# Finding the biaxial strain in the (001) plane at which HfTiO4 (C2/m) reaches a target volume per atom

To determine at which biaxial strain in the (001) plane the volume per atom of HfTiO4 (C2/m) comes to 12.656 Å³ (within 0.020 Å³), we performed a series of PBEsol calculations with VASP. Runs can be carried out only at -1.6, -0.8, 0, +0.8 and +1.6 %, with no intermediate settings.

The search starts at 0 % with a result of 12.541 Å³. With the current value too low, the choice of the next setting follows from the fact that stretching a crystal usually gives it more volume. Accordingly, +1.6 % is calculated next and yields 12.758 Å³. From a straight line through the last two points, the target should lie at roughly +0.85 %. The run at +0.8 %, the nearest setting available, yields 12.647 Å³. This value is within the tolerance, so the search ends after three runs.

For completeness, every run discussed in this section is collected in the following table in chronological order.

| strain (%) | volume per atom (Å³) |
|---|---|
| 0 | 12.541 |
| 1.6 | 12.758 |
| 0.8 | 12.647 |